The question here is at which thickness of a film with (001) faces the minimum direct gap of ZrS2 (P2_1/c) reaches 1.208 eV, to within 0.008 eV. We answer it with PBE calculations in SIESTA. The structures themselves come from an earlier relaxation with PBEsol, not from the method used for the properties. The calculations can only be run at the following settings: 6.2, 9.3, 12.4 and 15.6 Å.

To start, we try 15.6 Å, which gives 1.056 eV. We started at the edge of the range of settings. That result was too low, which left only the settings on one side as candidates. Of these, 12.4 Å came next, with a result of 1.139 eV. Since the last step helped but did not reach the target, we take 9.3 Å, further along, and get 1.210 eV. The result at 9.3 Å, 1.210 eV, is within the tolerance, so we stop here.